Finding the pressure that gives LiBO2 (P2_1/c) the wanted lattice parameter a

For LiBO2 (P2_1/c), we look for the pressure at which the lattice parameter a comes to 6.0038 Å, allowing 0.0100 Å either way. We use PW91 in SIESTA for each calculation. One practical point before we go on: calculations can be done only at 0, 2, 4 and 6 GPa.

At 6 GPa, the first calculation gives 6.1098 Å. Here is what we know so far: the first run used the end of the range, and its value is too high. The remaining settings all lie on one side of it. Trying 4 GPa next, we get 6.0560 Å. Following a straight line through the last two runs, the target should be at about 2.1 GPa. So we try 2 GPa, the nearest available setting, and get 6.0061 Å. Good, that lies within the tolerance of the target value. The search ends here.